Goal: the biaxial strain in the (0001) plane at which Al3Ga2Sb4P (R3m) has a volume per atom of 26.31 Å³, within 0.06 Å³. Calculations with LDA in SIESTA. Settings other than -1, 0, +1 and +2 % cannot be run.

Run 1, at 0 %, gives 26.73 Å³. So far the value is too high. It is known that stretching a crystal usually gives it more volume, so the next run uses -1 % and gives 26.34 Å³. The target of 26.31 Å³ is met within tolerance, so the search stops here.